Adjusting the biaxial strain in the (11-20) plane to reach a set Fermi velocity in ZnNiSn2 (P-3m1)

At which biaxial strain in the (11-20) plane does the Fermi velocity of ZnNiSn2 (P-3m1) come to 8.904 ×10⁵ m/s, within 0.010 ×10⁵ m/s? This was determined from PBEsol calculations performed in SIESTA 5.4.2. Runs are available at -1.5, -1, -0.5 and 0 % and at no other settings.

The search started at 0 %, where the value obtained was 8.829 ×10⁵ m/s. An extreme setting was used for the first run, and its value fell short of the target. The remaining candidates therefore all lay to one side of it. Moving to −1 % gave 8.972 ×10⁵ m/s. A linear estimate based on the last two runs places the target near −0.52 %. We therefore calculated at −0.5 %, the closest available setting, and obtained 8.907 ×10⁵ m/s. With this value inside the tolerance, the search was concluded.

A complete record of these runs, given in the order in which they were performed, appears in the table below.

| strain (%) | mean Fermi velocity (×10⁵ m/s) |
|---|---|
| 0 | 8.829 |
| −1 | 8.972 |
| −0.5 | 8.907 |